**Selecting from crystals that contain sulfur by band gap**

The aim is to find, among 11 crystals that contain sulfur, one with a band gap of 2.92 eV (tolerance 0.07 eV). Candidates are calculated one by one using HISS+SOC in the unnamed code. All structures were relaxed with r2SCAN+D3(BJ) in an earlier step, and were not relaxed again for these calculations. The candidates and their previously known mean atomic mass are listed here.

```
candidate	mean atomic mass (u)
ZrS3 (P2_1/m)	46.85
HfTiS4 (P-3m1)	59.10
SiGeS4 (I4_1/a)	38.16
SO2 (Aea2)	21.35
SiS2 (P4_2/nmc)	30.74
SiGe3S8 (I-42m)	41.87
Si3GeS8 (I-42m)	34.45
ZrHfS4 (P-3m1)	66.33
WMo3S8 (Imm2)	60.68
HfSnS4 (P-3m1)	70.91
GeS2 (P4_2/nmc)	45.58
```

The choice was guided by earlier results for crystals that contain sulfur: where the mean atomic mass is higher, the band gap is mostly smaller.

A first calculation for SiS2 returns 3.09 eV. The value is above the target, so Si3GeS8 is chosen for its higher mean atomic mass of 34.45 u. Its result is 2.89 eV. That matches 2.92 eV closely enough, so the search stops after two runs.